### Finding the share of Sn replaced by Ge that gives Sn2Te (P2_1/m) the wanted lattice parameter a

I wanted to find the share of Sn replaced by Ge at which Sn2Te (P2_1/m) had a lattice parameter a of 4.3185 Å, to within 0.0300 Å, and ran rVV10 calculations in VASP to find it. The calculations could only be run at 0, 37.5, 50, 87.5 and 100 %.

At 0 %, the first result was 4.8153 Å. The result from the first run, made at an end setting, was too high. Because no setting existed past that end, the search could only continue in one direction, and 37.5 % gave 4.6029 Å.

From a linear estimate based on the last two runs, the target lay at about 88 %. I used 87.5 %, the nearest setting available, and got 4.3128 Å. That matched the target of 4.3185 Å within the tolerance, so I stopped.